Selection of a crystal with a given minimum optical phonon frequency from a set of crystals of space group P4_2/mnm

A minimum optical phonon frequency of 53.51 cm⁻¹, within 4.00 cm⁻¹, is sought among 12 crystals of space group P4_2/mnm. For this purpose, the candidates are calculated individually with VASP at the PBEsol level. The following table lists the volume per atom of the candidates as determined in earlier calculations.

```
candidate	volume per atom (Å³)
NiO	10.813
TiSe2	21.892
MgAs2O6	9.549
SiO2	7.867
TiS2	18.924
WO2	11.005
TiO2	10.352
SnO2	12.213
BaO	26.330
MgTa2O6	11.403
MgTe	34.871
MgO	12.408
```

Among crystals of space group P4_2/mnm, earlier results indicate that the minimum optical phonon frequency is mostly lower where the volume per atom is larger. This trend was used in selecting candidates. A first calculation is performed for SiO2 and yields a minimum optical phonon frequency of 216.70 cm⁻¹. With the result above the target, MgTe is selected next for its larger volume per atom of 34.871 Å³. This yields 12.27 cm⁻¹. Assuming a linear relation between the last two points, the target corresponds to a volume per atom of roughly 29.423 Å³. Among the candidates left, BaO is closest at 26.330 Å³, and it yields 29.36 cm⁻¹. Based on a straight line through the last two values, the target lies at a volume per atom of approximately 14.261 Å³. The closest candidate not yet calculated is MgO, at 12.408 Å³, and its result is 103.26 cm⁻¹. A straight line through the last two results places the target at a volume per atom of about 21.780 Å³. Of the remaining candidates, TiSe2 (21.892 Å³) comes closest and gives 28.59 cm⁻¹. From a linear estimate, a volume per atom of about 18.727 Å³ is expected to give the target. The calculation is therefore performed for TiS2 (18.924 Å³), the closest remaining candidate, giving 53.13 cm⁻¹. As this value lies within the tolerance of the target, the search among the crystals was concluded with this candidate.